Among 13 single layers, one with an electron affinity of 4.40 eV (tolerance 0.09 eV) is sought. Each candidate is calculated in turn with r2SCAN in GPAW 26.7.0. The crystal structures were relaxed beforehand with PBE+D3(BJ).

From earlier calculations, the candidates have the following band gaps.

```
candidate  band gap (eV)
AlGaCl6             4.45
PtS2                2.03
ZrHfS4              1.43
MoS2                1.88
HfO2                5.42
Hf2TiS6             0.82
SnS2                1.91
WSe2                1.79
HfSe2               0.86
LiBiBr4             2.90
SnSe2               1.05
MgZnCl4             5.27
ZrS2                1.43
```

Among single layers, a larger band gap has mostly gone with a smaller electron affinity in earlier results, and the choice follows this.

1. The first candidate is AlGaCl6, with an electron affinity of 3.86 eV.
2. Below the target, so a smaller band gap is needed: LiBiBr4, at 2.90 eV, gives 4.37 eV.

The answer is LiBiBr4, at 4.37 eV, found in two runs.